Question: at which thickness of a hydrogen-capped film with (11-20) faces does the minimum direct gap of SiGe (wurtzite) reach 3.3 eV, within 0.1 eV? Calculations with HSE06@PBE in GPAW 26.7.0 answer it. Relaxation of the structures was done first, with r2SCAN. Only the settings 5.9, 7.9, 9.9 and 11.9 Å are available for runs.

The first run, at 9.9 Å, gives 2.5 eV.

The result falls short of the target. A second run, at 5.9 Å, shows the direction and gives 3.3 eV. The target 3.3 eV is met within the tolerance, and the search ends.